Which of these 12 crystals that contain gallium has a formation energy of -0.28 eV/atom, give or take 0.02 eV/atom? One candidate at a time, r2SCAN calculations in the unnamed code answer that. Based on earlier calculations, the candidates have the following volume per atom:

```
candidate         structure  volume per atom (Å³)
BaMgGa3               I-4m2                 23.67
Ga3InO6                  R3                 10.35
Ga3InP4                P3m1                 21.58
AlGa4P4N                R3m                 18.23
AlGaAu         half-Heusler                 18.28
Ti2AlGa                Pmmm                 15.73
Ga6Sb5P                Pmm2                 27.23
AlGa2In3As2P4            Cm                 23.74
Cr4AlGa              P4/nmm                 12.30
AlGaInN3                 Cm                 12.27
Al4Ga2Sb3AsP2            P1                 24.92
GaAs               wurtzite                 22.75
```

The choice is guided by a trend seen in earlier results for crystals that contain gallium: a larger volume per atom mostly goes with a higher formation energy. For AlGa4P4N, the first candidate, the calculation gives -0.49 eV/atom. With the last result too low, Ga3InP4 follows (volume per atom 21.58 Å³, which is larger), and it gives -0.45 eV/atom. Since the result is below the target, I picked AlGa2In3As2P4, with a larger volume per atom of 23.74 Å³, and got -0.44 eV/atom. The value falls short, so the choice falls on Al4Ga2Sb3AsP2, which has a larger volume per atom of 24.92 Å³. It gives -0.41 eV/atom. Too low. Moving to a larger volume per atom, the next candidate is Ga6Sb5P at 27.23 Å³, giving -0.25 eV/atom. After five runs, I have to report no hit. The guiding rule, together with what the runs gave, puts the volume per atom of the wanted crystal between 24.92 Å³ and 27.23 Å³, with -0.28 eV/atom as the aim. No candidate left untried falls there. Nearest was Ga6Sb5P, with -0.25 eV/atom.